This section determines, by PBEsol calculations in CP2K, the share of Pd replaced by Ir for which the density of states near the Fermi level of NiPdSi (P-62m) is 0.544 states/eV per atom, within 0.010 states/eV per atom. Before these calculations, the structures had been relaxed with r2SCAN. The setting can take only the values 0, 33.3, 66.7 and 100 %, and no others are available for calculation.

At 0 %, the first run yields 0.284 states/eV per atom. The value from the first run was too low, and that run already used an extreme setting. So the search can only go one way. 66.7 % comes next and gives 0.483 states/eV per atom. A straight line through the last two runs reaches the target at about 87 %. The nearest available setting, 100 %, gives 0.545 states/eV per atom. As this is within the tolerance of the target value, no further runs were made. The search required three runs.